# Pressure needed to reach a target volume per atom for Hg2BrN (R3m)

For Hg2BrN (R3m), runs with PET-OMat-S+D3(BJ) in UPET 0.3.1 search for the pressure that brings the volume per atom to 22.965 Å³, within 0.200 Å³. At settings other than 0, 2, 4 and 8 GPa, no runs can be done.

A first calculation at 0 GPa returns 24.146 Å³. The value so far is too high. Since pressure lowers the volume per atom, the next run moves to 2 GPa, which gives 23.096 Å³. This falls within the tolerance, so the search for 22.965 Å³ ends with two runs.